The question is at which biaxial strain in the (010) plane the minimum direct gap of Na2SiO3 (Cmc2_1) reaches 4.393 eV, within 0.010 eV. Calculations with PBEsol+D3 in SIESTA 5.4.2 answer it. Runs are available only at -2.4, -1.2, 0, +1.2 and +2.4 %.

The first run, at -2.4 %, gives 4.432 eV. The starting setting was the most extreme one available. Its value exceeded the target. Settings on the far side do not exist, so the search moved the other way. With 0 %, the value is 4.354 eV. From a straight line through the last two runs, the target lies at about -1.2 %. At -1.2 %, the nearest setting, the result is 4.397 eV. This is within the tolerance of the target, so the search stops.

Each run described above appears in the table below. The order is the order of computation.

| strain (%) | minimum direct gap (eV) |
|---|---|
| -2.4 | 4.432 |
| 0 | 4.354 |
| -1.2 | 4.397 |